Using PBEsol in the unnamed plane-wave code, we calculate the substitution energy of 12 point defects in crystals that contain gallium one at a time until one comes to 0.90 eV, within 0.10 eV.

From earlier calculations, the distance to the site's neighbours of each candidate is already known, and the table below lists these values.

```
candidate,crystal structure,defect,mean distance to neighbours (Å)
GaAgTe2,I-42d,"Ge-doped, cell of 32 atoms",2.73
InGaZnO4,R3m,"Fe-doped, cell of 28 atoms",1.96
Th2Ga,I4/mcm,"Si-doped, cell of 24 atoms",3.07
Sc2GaIn2N5,R3m,"S-doped, cell of 40 atoms",2.44
GaN,wurtzite,"As-doped, cell of 36 atoms",2.14
Sc2AlGaO6,R3,"Zn-doped, cell of 40 atoms",2.08
LaGa3Cu,I4mm,"Ag-doped, cell of 25 atoms",2.54
GaInSe2,–,"Pb-doped, sheet, cell of 36 atoms",2.77
Ga2Mo2C,P6_3/mmc,"Sn-doped, cell of 40 atoms",2.91
GaAgSe2,I-42d,"Cd-doped, cell of 40 atoms",2.60
Y2ScGaN4,R3m,"Pb-doped, cell of 32 atoms",2.32
GaBO3,R-3c,"Sn-doped, cell of 40 atoms",2.19
```

To choose the next candidate, we rely on a trend seen in earlier results for point defects in crystals that contain gallium: a larger distance to the site's neighbours mostly comes with a lower substitution energy.

Our first choice is Fe-doped InGaZnO4. Its substitution energy is 1.36 eV. The result is above the target, so we pick a crystal with a larger distance to the site's neighbours. Zn-doped Sc2AlGaO6, at 2.08 Å, gives 3.02 eV. The result for Zn-doped Sc2AlGaO6 moved away from the target, against the rule of thumb, so the distance to the site's neighbours is not all that counts. We carry on with the search. To bring the result down, we choose Cd-doped GaAgSe2, whose distance to the site's neighbours is larger at 2.60 Å. The calculation gives 0.85 eV. This is the crystal we were looking for, and the search ends here.